# Screening crystals that contain oxygen for a target minimum direct gap

The question is which of 11 crystals that contain oxygen has a minimum direct gap of 3.63 eV, within 0.07 eV. The minimum direct gap is calculated one candidate at a time with optB86b-vdW in VASP 6.6.1.

The table below gives the formation energy of each candidate, taken from earlier calculations.

```
candidate                 formation energy (eV/atom)
YAlO3 (cubic perovskite)                      -3.506
Sc3Ga3WO12 (R3)                               -2.763
Zr2SiGeO8 (Cmm2)                              -2.873
Ta2O5 (Cmmm)                                  -3.015
TaVO5 (P2_1/m)                                -2.714
ZrGeO4 (P-4m2)                                -2.528
Ba2TiSnO6 (Pmm2)                              -2.938
ZrHfO4 (R-3m)                                 -3.700
Sr2TiSnO6 (Pmm2)                              -2.927
Ca2ZnO3 (P-6m2)                               -2.512
Ga3In3WO12 (R3)                               -1.934
```

For crystals that contain oxygen, earlier results link the formation energy and the minimum direct gap. Where the formation energy is higher, the minimum direct gap is mostly smaller. This guides the selection.

1. The first candidate is Ta2O5. Its minimum direct gap comes out as 2.78 eV.
2. Too low, so we move to a lower formation energy. The candidate is YAlO3, at -3.506 eV/atom. The calculation yields 3.48 eV.
3. From a linear estimate through the last two points, the target lies at a formation energy of about -3.611 eV/atom. ZrHfO4, at -3.700 eV/atom, comes closest and returns 3.64 eV.

ZrHfO4 gives 3.64 eV, which meets the target. Three runs were made in all.